Question: which pressure brings the lattice parameter a of Al12CuRu (Amm2) to 8.816 Å, within 0.020 Å? We use PBE calculations in VASP to find out. Only the settings 0, 2.5, 5 and 10 GPa can be used for the runs.

The first run is at 5 GPa. It gives 8.739 Å. So far the result is too low. We use a known fact here: pressure usually shortens the lattice parameters. This points to 0 GPa, which gives 8.935 Å. A linear estimate from the last two runs gives about 3.0 GPa. The nearest setting available is 2.5 GPa. There we get 8.816 Å. At 2.5 GPa we get 8.816 Å. This meets the target of 8.816 Å. It took three runs.